To find the strain along [010] under uniaxial stress at which the volume per atom of Ga2InN3 (Cm) comes to 12.50 Å³ (within 0.01 Å³), I ran PBEsol calculations in VASP. Settings other than -3, -2, -1 and 0 % could not be run, so only those values are covered.

At 0 %, the first calculation comes out at 12.63 Å³. The value so far is too high. Since stretching a crystal usually gives it more volume, the next setting to try is −2 %, which gave 12.50 Å³. That matches 12.50 Å³ within tolerance, so the search is done.